**Target volume per atom of PbO (Pmn2_1) and the corresponding biaxial strain in the (010) plane**

A volume per atom of 19.1 Å³, within 0.1 Å³, was sought for PbO (Pmn2_1) by varying the biaxial strain in the (010) plane. All runs were performed with r2SCAN+rVV10 in VASP. Runs are restricted to the settings -0.75, 0, +0.75 and +1.5 %.

The first run, at 0 %, gave 18.7 Å³. Because stretching a crystal usually gives it more volume, a value that is too low indicates on which side the next setting should lie. Accordingly, +1.5 % was tried, with a result of 19.1 Å³. The target of 19.1 Å³ was thus met within the tolerance, and no further runs were made.